To find which of 14 gold-doped crystals that contain selenium has a substitution energy of 1.24 eV within 0.08 eV, I calculated the substitution energy for one candidate at a time with PBEsol in the unnamed code.

Previous calculations have already provided the distance to the site's neighbours of all candidates, as shown here:

```
candidate,crystal structure,defect,mean distance to neighbours (Å)
Ge2Sn4Te3Se3,Pm,"Au-doped, cell of 24 atoms",2.931
ZnCu2SiSe4,I-4,"Au-doped, cell of 32 atoms",2.530
InCuSe2,I-42d,"Au-doped, cell of 32 atoms",2.551
CuAgHgSiSe4,I-4,"Au-doped, cell of 32 atoms",2.588
Bi2SeO2,I4/mmm,"Au-doped, cell of 25 atoms",2.546
SnPb4Se5,R-3m,"Au-doped, cell of 30 atoms",2.909
Mg2CdSeS2,Cmc2_1,"Au-doped, cell of 36 atoms",2.517
Cd3Hg3Te4Se2,Cm,"Au-doped, cell of 24 atoms",2.682
SnPbSe2,P1,"Au-doped, cell of 24 atoms",2.917
Mg3Zn3SeS5,P3m1,"Au-doped, cell of 36 atoms",2.514
PdSe2,Pa-3,"Au-doped, cell of 24 atoms",2.680
GaCuSe2,I-42d,"Au-doped, cell of 40 atoms",2.547
Zn5Te4Se,R3m,"Au-doped, cell of 40 atoms",2.672
CdSe,zinc blende,"Au-doped, cell of 32 atoms",2.560
```

Among gold-doped crystals that contain selenium, a larger distance to the site's neighbours has mostly gone together with a lower substitution energy in earlier results, and we can use that to pick candidates.

For Au-doped Bi2SeO2, the first one tried, the substitution energy is 2.63 eV. We are above the target, so I chose Au-doped Cd3Hg3Te4Se2, which has a larger distance to the site's neighbours (2.682 Å). The calculation gives 0.61 eV. Drawing a straight line through the last two points, the target sits near a distance to the site's neighbours of 2.640 Å. The closest remaining crystal is Au-doped Zn5Te4Se, at 2.672 Å, which gives 1.24 eV. So this crystal is the one, found after three runs.